How the strain along [100] under uniaxial stress controls the effective hole mass of Sc4N3F3 (C2)

The question is this. At which strain along [100] under uniaxial stress does the effective hole mass of Sc4N3F3 (C2) reach 2.257 mₑ, within 0.050 mₑ? Calculations with PBEsol in VASP 6.6.1 will answer it. The choice of setting is limited. A run can be made at -2, -1, 0, +1 and +2 % only.

The first setting is 0 %. It gives 2.493 mₑ. So far the value is too high. To learn which way to go, we calculate at -1 % as well. This gives 2.715 mₑ. The last two runs define a straight line. It meets the target at roughly +1.1 %. The closest setting available is +1 %, with a result of 2.263 mₑ. The target of 2.257 mₑ is thus met. The search required three runs.